I wanted one of 9 crystals of space group R3 with an effective electron mass of 0.256 mₑ, within 0.010 mₑ. The candidates were calculated one by one with PBEsol in VASP. From earlier calculations we already know the band gap of every candidate:

<table>
<tr><th>candidate</th><th>band gap (eV)</th></tr>
<tr><td>MgCdGe2O6</td><td>2.48</td></tr>
<tr><td>YAl2InO6</td><td>3.37</td></tr>
<tr><td>MgZn5Se6</td><td>1.42</td></tr>
<tr><td>MgZn5S6</td><td>2.28</td></tr>
<tr><td>MgZn5Te6</td><td>1.29</td></tr>
<tr><td>Zn3Al2S6</td><td>2.59</td></tr>
<tr><td>MgZn5O6</td><td>1.09</td></tr>
<tr><td>In2CdGeO6</td><td>0.97</td></tr>
<tr><td>B6PN5</td><td>3.44</td></tr>
</table>

The earlier results for crystals of space group R3 point to a trend: a larger band gap mostly goes along with a larger effective electron mass. That's what guides the choice here.

The first candidate is B6PN5, and its effective electron mass comes out at 0.405 mₑ.

Too high. Moving to a smaller band gap, the next candidate is MgCdGe2O6 (2.48 eV), which gives 0.257 mₑ.

This one meets the target of 0.256 mₑ, so the search ends here after two runs.